## Finding the pressure at which CdSnO2 (P4mm) has a given band gap

Find the pressure for which the band gap of CdSnO2 (P4mm) equals 0.246 eV, within 0.007 eV. The calculations use LDA and run in PySCF 2.15.1. Structure relaxation was done earlier, with r2SCAN+D3(BJ). Calculations are available only at 0, 0.5, 1 and 2 GPa.

At 0 GPa, the first calculation gives 0.393 eV. The first run used a setting at one end of the range, and its value is too high. Only settings on one side remain. The next run uses 1 GPa. It gives 0.310 eV. Fit a straight line to the last two points. The target falls at about 1.77 GPa. So the next run is at 2 GPa. It gives 0.250 eV. This value is close enough to the target of 0.246 eV. The search stops here.